Step by step: setting the volume per atom of LaYO3 (P3m1) with the biaxial strain in the (10-10) plane

At which biaxial strain in the (10-10) plane does the volume per atom of LaYO3 (P3m1) reach 15.29 Å³? We allow a tolerance of 0.03 Å³ and find the answer with MACE-MPA-0+D3(BJ) calculations in MACE. Only the following settings are open to us for calculations: 0, +1.5, +3 and +4.5 %. Any answer must come from one of these.

We begin at +4.5 %. This first run gives 15.55 Å³. Let us use what we know from physics. The current value is too high, and stretching a crystal usually gives it more volume. That points us toward +3 %, and the calculation gives 15.30 Å³. We have reached 15.29 Å³ within the tolerance, and the search ends here.